### Finding the biaxial strain in the (10-10) plane that gives BaTiSi3O9 (P-6c2) the wanted volume per atom

Let's find which biaxial strain in the (10-10) plane brings the volume per atom of BaTiSi3O9 (P-6c2) to 13.424 Å³, within 0.020 Å³. The calculations use r2SCAN in VASP 6.6.1. We can only run the calculation at a fixed set of settings, namely -1, -0.5, 0, +0.5 and +1 %.

So first we try +0.5 %. That gives 13.517 Å³.

The current value is too high. It is known that stretching a crystal usually gives it more volume. Following that, the next setting is 0 %, with a result of 13.434 Å³.

So the result falls within the tolerance, and the search is finished after two runs.